### Search over biaxial strain in the (001) plane for a target mean nearest-neighbour distance in BN (zinc blende)

Calculations with BLYP in VASP 6.6.1 serve to locate the biaxial strain in the (001) plane at which BN (zinc blende) reaches a mean nearest-neighbour distance of 1.597 Å, within 0.002 Å. The available settings were limited to -2, -1, 0, +1 and +2 %.

The first run, at 0 %, gives 1.579 Å.

So far the result is too low, and because stretching a crystal usually moves its atoms apart, the search moves to +2 %. There the calculation gives 1.596 Å. That result lies close enough to 1.597 Å, so no further run is needed.